Which of 10 crystals that contain phosphorus has a band gap of 1.0 eV, to within 0.1 eV? We calculate the band gap for one candidate at a time, using PBE in Quantum ESPRESSO 7.5.

Earlier calculations provide the following values of the mean nearest-neighbour distance for the candidates.

\begin{tabular}{lrr}
\hline
candidate & structure & mean nearest-neighbour distance (Å) \\
\hline
LiP5 & Pna2\_1 & 2.263 \\
Si5P6O25 & R-3 & 1.565 \\
Be3InBi2P & P-6m2 & 2.466 \\
Ga5Sb2As2P & Cm & 2.495 \\
Al3BAs2P2 & Pmm2 & 2.300 \\
ScAlP2 & P3m1 & 2.430 \\
Ba8Bi2AsP & Amm2 & 3.432 \\
Al2B3PN4 & Imm2 & 1.761 \\
CaPbPI & Pmm2 & 2.826 \\
Ga2In2Sb3P & R3m & 2.627 \\
\hline
\end{tabular}

A helpful pattern from earlier results on crystals that contain phosphorus is that a larger mean nearest-neighbour distance usually comes with a smaller band gap. We follow it when choosing.

The first candidate is Al3BAs2P2. Its band gap comes out as 0.7 eV.

Since the value is too low, we look for a smaller mean nearest-neighbour distance. Al2B3PN4 has 1.761 Å, and its result is 1.0 eV.

This lies within the tolerance, so we have found our crystal after two runs.